## Dependence of the density of Cs2AuSbCl6 (P4/mmm) on pressure

Target: a density of 4.69 g/cm³ ± 0.02 g/cm³ for Cs2AuSbCl6 (P4/mmm). Parameter varied: pressure. Method: PBEsol, the unnamed code. The protocol allows calculations at 0, 1, 2 and 3 GPa and at no intermediate or further settings.

An initial run at 0 GPa returns 4.38 g/cm³. At this stage the result is too low, and pressure raises the density. Setting 2 GPa is therefore run next. It gives 4.68 g/cm³. With this result inside the tolerance, the search is concluded.